We want to find, among 11 chlorine-doped crystals, one whose change in volume per atom is 7.542 % to within 0.200 %. Each candidate is calculated in turn with PET-OMat-S in UPET. We begin from the distance to the site's neighbours of each candidate, known from earlier calculations and shown in the table below.

\begin{tabular}{lrrr}
\hline
candidate & crystal structure & defect & mean distance to neighbours (Å) \\
\hline
ZrHfC2 & R-3m & Cl-doped, cell of 64 atoms & 2.52 \\
CrCuS2 & R3m & Cl-doped, cell of 28 atoms & 2.45 \\
MgZnO2 & R3m & Cl-doped, +3\% biaxial strain in the (0001) plane, cell of 28 atoms & 2.43 \\
PdS2 & Pa-3 & Cl-doped, cell of 24 atoms & 2.53 \\
ZnCu2GeS4 & Pmn2\_1 & Cl-doped, cell of 32 atoms & 2.55 \\
TiNbB4 & P6/mmm & Cl-doped, cell of 24 atoms & 2.21 \\
V2O5 & Pnma & Cl-doped, cell of 28 atoms & 2.27 \\
Ti3CrN4 & P4/mmm & Cl-doped, cell of 32 atoms & 2.39 \\
La3GaBr3 & Pm-3m & Cl-doped, cell of 28 atoms & 3.01 \\
MgZnTe2 & P3m1 & Cl-doped, cell of 36 atoms & 2.90 \\
Ag4TeSe5 & I4/m & Cl-doped, cell of 30 atoms & 2.88 \\
\hline
\end{tabular}

In earlier results for chlorine-doped crystals, the distance to the site's neighbours and the change in volume per atom mostly move in opposite directions, those with a larger distance to the site's neighbours having a smaller change in volume per atom. We follow this trend in choosing. Starting with Cl-doped ZnCu2GeS4, we obtain 1.901 %. This is too low, so we turn to a crystal with a smaller distance to the site's neighbours: Cl-doped TiNbB4, with 2.21 Å. It gives 7.638 %. The result agrees with 7.542 % within the tolerance, so this is the crystal that was sought.